Target: a minimum direct gap of 1.627 eV for ScInS2 (P6_3/mmc), within 0.007 eV, to be reached by adjusting the biaxial strain in the (10-10) plane. Runs use r2SCAN in the unnamed plane-wave code. Runs are possible only at -1, -0.5, 0, +0.5 and +1 %.

At 0 % the result is 1.614 eV. The result lies below the target, so a second run at +0.5 % is needed to find the direction. It gives 1.648 eV. The target of 1.627 eV is bracketed by 0 % and +0.5 %, adjacent settings whose results both fall outside the tolerance. The nearer one is 0 % (1.614 eV). By straight-line interpolation the target would be reached at about +0.19 %.